**Searching among single layers for a target energy above the bulk**

The search covers 9 single layers, of which one with an energy above the bulk of 0.460 J/m², to within 0.010 J/m², is required. Each candidate is calculated individually with r2SCAN+D3(BJ) in GPAW. The mean nearest-neighbour distance of each candidate is known from earlier calculations and is listed below.

\begin{tabular}{lr}
\hline
candidate & mean nearest-neighbour distance (Å) \\
\hline
GeAs & 2.440 \\
Pt4Se7S & 2.468 \\
NbWTe2S2 & 2.523 \\
CaMg2Cl6 & 2.526 \\
ZrPbBr6 & 2.686 \\
As2TeC2 & 2.076 \\
HfTeSe & 2.741 \\
PbI2 & 3.246 \\
GaInSe2 & 2.554 \\
\hline
\end{tabular}

For single layers, earlier results suggest that a larger mean nearest-neighbour distance usually accompanies a lower energy above the bulk, and the candidates are chosen with this in mind. For ZrPbBr6, the first candidate, the calculation yields 0.152 J/m². This result is too low, so a crystal with a smaller mean nearest-neighbour distance is taken next: As2TeC2, with a mean nearest-neighbour distance of 2.076 Å. It gives 0.541 J/m². To lower the result, the search moves to a larger mean nearest-neighbour distance, selecting GeAs (2.440 Å). The value obtained is 0.355 J/m². The search concluded without a result after three runs. Taken together with the guiding criterion, the computed values indicate a mean nearest-neighbour distance between 2.076 Å and 2.440 Å for the sought crystal, but no untried candidate lies within that range. Of the crystals studied, As2TeC2 came nearest, with 0.541 J/m².